The volume per atom of SrF2 (fluorite) should come to 15.236 Å³, within 0.070 Å³. Runs with PET-MAD-S 1.6 in UPET search for the pressure that gives it. The only available settings are 0, 2, 4, 6 and 8 GPa.

The search starts at 2 GPa, which gives 15.805 Å³. Pressure lowers the volume per atom. With the current value too high, the next setting is 6 GPa, which yields 15.113 Å³. The results at 2 GPa and 6 GPa bracket the target. The next run, at 4 GPa, gives 15.440 Å³. The search ends without a match. Of 4 GPa and 6 GPa, whose results enclose the target 15.236 Å³, 6 GPa is closer with 15.113 Å³, but still outside tolerance. A linear estimate places the target at about 5.2 GPa.